# Searching among sheets that contain aluminium for a target ionisation energy

Which of these 11 sheets that contain aluminium has an ionisation energy of 6.345 eV, within 0.100 eV? To answer that, the candidates were calculated one at a time with PBE+D3(BJ) in VASP.

The table below lists the band gap for each candidate, as known from earlier calculations.

```
candidate           form  band gap (eV)
AlGaCl6         2 layers          3.862
AlCuI4      single layer          0.552
AlCl3           5 layers          5.196
AlB3P2N2    single layer          1.653
NbAlBr2N2       2 layers          1.034
AlAgCl4     single layer          3.188
MgAl2S4         2 layers          2.085
AlGaIn2Se6  single layer          1.158
AlAuSe2         4 layers          0.413
Al2PCl      single layer          0.660
AlOF        single layer          5.725
```

A helpful pattern from earlier work on sheets that contain aluminium is that those with a larger band gap mostly have a higher ionisation energy. We can use that to decide which candidate to try. The search begins with AlCuI4. Its ionisation energy is 4.710 eV. The result is below the target. I therefore moved to a crystal with a larger band gap, namely AlAgCl4 (3.188 eV), which gives 6.362 eV. This is close enough to the target of 6.345 eV, so the search ends here, after two runs.